We calculate the lattice parameter a of ZnAu (CsCl type) with PBE in Quantum ESPRESSO at several values of the pressure until it equals 3.180 Å within 0.004 Å. Runs are possible only at 0, 4, 8 and 12 GPa.

At 8 GPa: 3.121 Å. Pressure usually shortens the lattice parameters. With the value too low, the search moves to 4 GPa, which gives 3.149 Å. A linear estimate puts the target at about -0.4 GPa, so 0 GPa is next and gives 3.181 Å. The result is close enough to 3.180 Å, so the search is complete after three runs.